Below, 12 point defects in crystals that contain tin are examined one at a time until one has a change in volume per atom within 0.1 % of 0.5 %. Each change in volume per atom is calculated with PBE+D3(BJ) in GPAW 26.7.0.

The distance to the site's neighbours of each candidate is known from earlier calculations and is listed below.

```
candidate	crystal structure	defect	mean distance to neighbours (Å)
W2SnS6	P3m1	Se-doped, cell of 36 atoms	2.5600
SnS2	P6_3mc	25% As	2.8040
TiSnTeS3	P3m1	8.33% P, −0.5% biaxial strain in the (0001) plane	2.5519
ZrHfSnSe6	P3m1	Te-doped, cell of 36 atoms	2.8733
Sn2SeS3	P3m1	Cl-doped, +1% biaxial strain in the (0001) plane, cell of 24 atoms	2.7742
ZrSn3Se8	P-3m1	P-doped, cell of 36 atoms	2.5957
HfSnSeS3	P3m1	Cl-doped, cell of 24 atoms	2.6585
GeSn4Se5S5	P3m1	8.33% Bi	2.8308
ZrSn2S6	P-3m1	Ta-doped, cell of 36 atoms	2.4876
Sn2TeSeS2	P3m1	25% Ga, +1% biaxial strain in the (0001) plane	2.9192
ZrSnSe3S	P3m1	Br-doped, cell of 24 atoms	2.8162
TaSnSe4	P-3m1	As-doped, cell of 24 atoms	2.6711
```

The choice is guided by what earlier results show for point defects in crystals that contain tin: where the distance to the site's neighbours is larger, the change in volume per atom is mostly larger as well.

For the first candidate, Ta-doped ZrSn2S6, the change in volume per atom comes out as -1.5 %. Since the value falls short of the target, As-doped TaSnSe4 was taken next because of its larger distance to the site's neighbours of 2.6711 Å. The result is -0.5 %. From a linear estimate based on the last two results, the target should lie at a distance to the site's neighbours of roughly 2.8546 Å. We take Te-doped ZrHfSnSe6, whose distance to the site's neighbours of 2.8733 Å is nearest, and get 0.9 %. Drawing a straight line through the last two results, we expect the target near a distance to the site's neighbours of 2.8155 Å. Br-doped ZrSnSe3S, with 2.8162 Å, is the nearest remaining candidate and gives 0.9 %. Since the result exceeds the target, the next choice is Cl-doped Sn2SeS3, whose distance to the site's neighbours of 2.7742 Å is smaller. It yields 0.5 %. That matches the target of 0.5 %, so this crystal is the one sought.